A Fermi velocity of 8.6 ×10⁵ m/s, within 0.3 ×10⁵ m/s, is the target for a search among 11 crystals that contain platinum. Each candidate is calculated in turn with PBEsol in Elk 10.4.9.

Known values of mean atomic mass for all candidates are given in the following table.

```
candidate           mean atomic mass (u)
Al2PtMo (P4/mmm)                    86.2
AlCuPt2 (P4/mmm)                   120.2
Pt3Sn (Cu3Au type)                 176.0
FePt (P4/mmm)                      125.5
Li2InPt (F-43m)                     80.9
Al2CuPt (P4/mmm)                    78.1
PtRu3 (P-6m2)                      124.6
CuPt3 (P-6m2)                      162.2
LiGa2Pt (Heusler)                   85.4
Al2CuPt (P-3m1)                     78.1
Ti2PtMo (Heusler)                   96.7
```

A trend is known from earlier results for crystals that contain platinum: a higher mean atomic mass mostly goes with a lower Fermi velocity. It is applied here to guide the choice.

Calculation of the first candidate, Ti2PtMo, yields 3.4 ×10⁵ m/s. As the last value lies below the target, Al2CuPt (P4/mmm), with a lower mean atomic mass of 78.1 u, follows. It yields 10.5 ×10⁵ m/s. A straight-line estimate through the last two results gives a mean atomic mass of about 83.1 u. The nearest remaining candidate, Li2InPt at 80.9 u, yields 8.8 ×10⁵ m/s. The crystal sought is thereby found, and no further candidates are examined.